### A search among crystals of space group P-6m2 that contain nickel for a given maximum zone-centre phonon frequency without LO shift

We searched among 16 crystals of space group P-6m2 that contain nickel for one with a maximum zone-centre phonon frequency without LO shift of 326.05 cm⁻¹, within 5.00 cm⁻¹, calculating the maximum zone-centre phonon frequency without LO shift with PBEsol in VASP for one candidate at a time. The following table gives, for each candidate, the volume per atom known from earlier calculations.

| candidate | volume per atom (Å³) |
|---|---|
| NiPtRu2 | 13.158 |
| Sr2NiCuSb2 | 24.994 |
| Al2NiCu | 12.738 |
| Sr2NiCuAs2 | 21.413 |
| NiRh3 | 12.879 |
| Ni2BiAs | 16.407 |
| NiRu3 | 12.738 |
| CrNi3 | 10.535 |
| Ni3Ge2 | 12.665 |
| Sr2NiCuP2 | 19.752 |
| NiRu5 | 12.929 |
| NiIr3 | 13.345 |
| NiIrRu2 | 12.934 |
| Ni2SeS | 13.777 |
| In2Ni3Pd | 15.831 |
| CoNiRu2 | 11.940 |

For crystals of space group P-6m2 that contain nickel, a larger volume per atom has mostly been found alongside a lower maximum zone-centre phonon frequency without LO shift in earlier results, which informed the order in which candidates were examined.

The search started with NiRu3, whose maximum zone-centre phonon frequency without LO shift comes out as 284.54 cm⁻¹. This is below the target, so we turned to a crystal with a smaller volume per atom, namely CrNi3 (10.535 Å³), which gives 326.02 cm⁻¹. Its value matches the target of 326.05 cm⁻¹ within the tolerance, so this is the crystal that was sought.